The share of Pb replaced by Sn at which PbS (rock salt) reaches a chosen mean nearest-neighbour distance

For PbS (rock salt), the aim was to find the share of Pb replaced by Sn at which the mean nearest-neighbour distance reaches 2.9702 Å, to within 0.0040 Å. The calculations were made with r2SCAN in VASP. As it stands, we can compute results at 0, 25, 50, 75 and 100 % and at no other settings.

The calculation at 0 %, the first of the series, gave 2.9895 Å.

With the extreme setting of the first run giving too high a result, every remaining candidate lay on a single side of it. Of these, 25 % was tried next, and the calculation returned 2.9703 Å. As this is within the tolerance, no further runs were needed. The search took two runs in total.